Which of 14 crystals that contain titanium reaches a formation energy of −0.67 eV/atom, to within 0.04 eV/atom? Candidates are calculated in turn with PET-OMat-S in UPET 0.3.1.

Values of the mean nearest-neighbour distance, known from earlier calculations, are given for each candidate in the table below.

```
candidate,mean nearest-neighbour distance (Å)
TiMo (CsCl type),2.74
TiAlCoPt (Pmmm),2.62
ZrTi2NbB8 (Cmmm),1.98
TiMo (Cmme),2.68
LaTiSi2 (Pmn2_1),2.64
TiNiIr2Si4 (Pm),2.36
TiTaAlC (P-3m1),2.33
Ti3TaSi4 (Pmm2),2.66
HfTiSe4 (P-4m2),2.60
TiAl4Mo (Amm2),2.68
TiFeCoPt (P4mm),2.52
Ti3VSi8 (Amm2),2.49
TiWN2 (Pmm2),2.16
TiVGe4 (F222),2.61
```

Among crystals that contain titanium, a larger mean nearest-neighbour distance mostly goes with a higher formation energy, according to earlier results. The search uses this trend to pick the next candidate.

TiFeCoPt comes first and gives −0.37 eV/atom.

The value is too high, which points to a smaller mean nearest-neighbour distance. The next candidate, TiTaAlC at 2.33 Å, gives −0.65 eV/atom.

The search therefore ends here, with this crystal as the one sought.